We search 9 crystals of three elements for a maximum zone-centre phonon frequency without LO shift of 156 cm⁻¹, allowing 20 cm⁻¹. One candidate at a time is calculated with PBEsol in Quantum ESPRESSO.

Previous calculations supply the mean nearest-neighbour distance for all candidates. They are collected in the following table.

| candidate | mean nearest-neighbour distance (Å) |
|---|---|
| K2GeF6 (P-3m1) | 2.0446 |
| BaAuSb (P6_3/mmc) | 3.0251 |
| Ti3InGe (Pm-3m) | 2.5229 |
| NaSrP (P4/nmm) | 2.7951 |
| Ga2CdO4 (spinel) | 2.0315 |
| Ba2PCl (R-3m) | 3.1934 |
| TaInO4 (P2/c) | 1.9655 |
| CaTa2O6 (P4_2/mnm) | 2.0170 |
| SrSiO3 (cubic perovskite) | 1.9779 |

Earlier results for crystals of three elements show that those with a larger mean nearest-neighbour distance mostly have a lower maximum zone-centre phonon frequency without LO shift. This guides the choice of the next candidate.

The first candidate is K2GeF6, with a maximum zone-centre phonon frequency without LO shift of 582 cm⁻¹. This is too high, so the next candidate has a larger mean nearest-neighbour distance: NaSrP, at 2.7951 Å. It gives 271 cm⁻¹. Linear estimate for the mean nearest-neighbour distance: about 3.0726 Å. The nearest remaining candidate, BaAuSb at 3.0251 Å, gives 143 cm⁻¹. Its value matches the target of 156 cm⁻¹ within the tolerance, so this is the crystal we were looking for.